**Finding the pressure that gives Kr (fcc) a chosen lattice parameter a**

Using HSE06+D3 in VASP, we look for the pressure that brings the lattice parameter a of Kr (fcc) to 4.9240 Å, within 0.0200 Å. We treat the settings as a discrete list: 0, 2, 4, 6 and 8 GPa. A run at any value outside this list is not possible.

We begin at 8 GPa, which gives 4.8791 Å. The last value is too low, and pressure usually shortens the lattice parameters. So we step to 6 GPa, where the calculation returns 4.9789 Å. The target, 4.9240 Å, lies between the results for 6 GPa and 8 GPa, but neither is within the tolerance. The closest is 8 GPa, with 4.8791 Å. A straight line between the two results reaches the target at about 7.1 GPa.